We want the strain along [0001] under uniaxial stress at which Zn3GaInO6 (R3m) has a band gap of 0.913 eV. A deviation of up to 0.006 eV is acceptable. The calculations use PBE in VASP 6.6.1. Runs are possible only at the settings 0, +1, +2 and +3 %.

At 0 %, the calculation gives 0.948 eV. The first setting lies at the end of the range. Its value is too high. So the search continues on the one side that is left, with +2 %. This gives 0.874 eV. The linear estimate is +0.9 %. Of the available settings, +1 % is nearest. It yields 0.912 eV. The tolerance is met. The search took three runs.

The table that follows repeats each run described above. The runs are given in the order in which they were made.

```
strain (%)  band gap (eV)
0                   0.948
2                   0.874
1                   0.912
```